At which share of Bi replaced by As does the lattice parameter b of Bi2Sb2Te3Se3 (Cm) come to 4.155 Å, within 0.009 Å? Runs with PBE+D3(BJ) in VASP were made to find out. No runs were possible between or beyond the listed settings, which were 0, 25, 50, 75 and 100 %.

A first run at 0 % gave 4.206 Å.

After the first run at an extreme setting gave a value that was too high, the search was limited to settings on one side. The result for 25 % was 4.160 Å. That met the target of 4.155 Å within the tolerance, so the search stopped.